Which of 9 crystals of three elements has an elastic constant C44 of 27.12 GPa, to within 6.00 GPa? To answer this, candidates are calculated one after another with SevenNet-l3i5 in SevenNet. Values of the volume per atom from earlier calculations are listed below for all candidates.

```
candidate          volume per atom (Å³)
AlGa4N5 (R-3m)                     9.49
Ta2NbN3 (R32)                     11.00
InCoAu (P6_3/mmc)                 16.55
SiGe2Sn (P-4m2)                   25.21
Ga2CO (R3m)                       12.82
Si5SnC6 (P3m1)                    11.43
TaCrC2 (R-3m)                      9.89
GePb2C (R3m)                      26.24
Sr3PbO (Pm-3m)                    28.45
```

In earlier results for crystals of three elements, the crystals with a larger volume per atom mostly have a lower elastic constant C44. The search makes use of this. The search begins with Ga2CO, which gives 53.00 GPa. The value is above the target. A larger volume per atom is therefore sought, and SiGe2Sn (25.21 Å³) is calculated next, giving 26.65 GPa. SiGe2Sn meets the target with 26.65 GPa, after two runs.